### Adjusting strain along [001] under uniaxial stress to reach a target density for Zr2Ta5C7 (C2/m)

The aim here is to find the strain along [001] under uniaxial stress for which Zr2Ta5C7 (C2/m) has a density of 12.160 g/cm³, to within 0.010 g/cm³. Calculations were carried out with the unnamed code at the PBEsol level. Runs are available at -1.6, -0.8, 0, +0.8 and +1.6 % and at no other settings.

The initial setting of 0 % results in 12.214 g/cm³.

Given that stretching a crystal usually lowers its density, and that the value found so far is too high, the search continues at +0.8 %. The result there is 12.156 g/cm³.

With the target of 12.160 g/cm³ now matched within the tolerance, the search ends after two runs.

Exactly 12.160 g/cm³ would be expected near +0.745 %, as estimated by interpolation between the runs.